We want the biaxial strain in the (001) plane at which AlRu (CsCl type) has a mean nearest-neighbour distance of 2.5566 Å, within 0.0020 Å. To find it, runs are made with PBEsol in VASP 6.6.1. Runs are possible at -2.4, -1.2, 0, +1.2 and +2.4 % and at no other settings.

The first run, at 0 %, gives 2.5774 Å. As things stand the result is too high. We know that stretching a crystal usually moves its atoms apart, and this points towards −1.2 %. That setting gives 2.5670 Å.

The last two points, joined by a straight line, reach the target at about −2.4 %. The closest available setting, −2.4 %, gives 2.5577 Å. The result falls within the tolerance, so no further runs are needed. In all, three runs were made.